## A crystal with a chosen mean nearest-neighbour distance among crystals that contain titanium

Which of 12 crystals that contain titanium has a mean nearest-neighbour distance of 1.7968 Å, within 0.0200 Å? The mean nearest-neighbour distance was calculated with SevenNet-l3i5 in SevenNet, one candidate at a time. The table below gives the mean atomic mass of each candidate, which is known beforehand.

| candidate | structure | mean atomic mass (u) |
|---|---|---|
| TiIrRu2Si4 | Pm | 69.3 |
| Hf3TiS8 | P-4m2 | 70.0 |
| HfTiPb2O6 | Pmm2 | 73.7 |
| TiSi2GeSn2C2 | P3m1 | 54.8 |
| Ti3SnO8 | Cmmm | 32.5 |
| Ti2MnRu | P4/mmm | 62.9 |
| TiSi3O8 | P2/m | 21.7 |
| Mg2HfTiO6 | Fm-3m | 37.1 |
| Ti3CoSi8 | Pm-3m | 35.6 |
| TiTaNbC3 | P3m1 | 59.6 |
| Ba2TiMnO6 | P4/mmm | 47.3 |
| Hf2TiVO8 | P2/m | 48.6 |

Earlier data on crystals that contain titanium point the way here. Those with a higher mean atomic mass mostly show a larger mean nearest-neighbour distance. The first candidate is TiSi2GeSn2C2, whose mean nearest-neighbour distance comes out at 2.2042 Å. Above the target, so the search turns to a lower mean atomic mass. For Ti3SnO8, with a mean atomic mass of 32.5 u, the result is 1.9771 Å. Since the value is too high, the next candidate should have a lower mean atomic mass. That is TiSi3O8, at 21.7 u, and it yields 1.8088 Å. So this is the crystal we were after, and no further candidates need checking.